Which of 13 crystals of space group Imma has a formation energy of -1.689 eV/atom, within 0.050 eV/atom? To answer this, the formation energy is calculated for one candidate at a time with PBE+U in VASP 6.6.1.

Each candidate's volume per atom, from earlier calculations, appears in the table below.

| candidate | volume per atom (Å³) |
|---|---|
| RbMnCrF6 | 16.9 |
| Co2OF3 | 11.3 |
| Mn3TlF7 | 15.2 |
| Tl2FeCoF7 | 16.2 |
| Mn3FeGe2O8 | 11.7 |
| ZrMnAgO4 | 13.5 |
| LiFeRhO4 | 11.0 |
| Y2CrSbO7 | 12.4 |
| Na2ZnCrF7 | 13.3 |
| Dy2MnSbO7 | 12.5 |
| MnFeNiO4 | 10.8 |
| MgMnSnO4 | 12.5 |
| K2CrCdF7 | 16.6 |

Previous results show a trend within crystals of space group Imma: a larger volume per atom mostly goes with a lower formation energy. The search uses this to choose. The first candidate is K2CrCdF7, with a calculated formation energy of -2.966 eV/atom. A smaller volume per atom is needed after this low result, and Co2OF3, at 11.3 Å³, is calculated next, giving -2.022 eV/atom. Because the last result is too low, MnFeNiO4 is chosen next for its smaller volume per atom, 10.8 Å³. It yields -1.694 eV/atom. In total three runs were needed to find the crystal that was looked for.